I looked for the pressure at which the minimum direct gap of AlIn2AsP2 (P3m1) comes to 1.92 eV, within 0.02 eV, using TASK in GPAW. The geometries come from a prior relaxation with r2SCAN. The setup allows runs at 0, 1.5, 3 and 6 GPa and at no other settings.

At 6 GPa, the first run gives 2.21 eV.

With the first run at the limit of the range giving a value that was too high, every remaining setting lies on one side of it. Next in line was 1.5 GPa, which gave 1.93 eV.

The result is within the tolerance. The search is finished after two runs.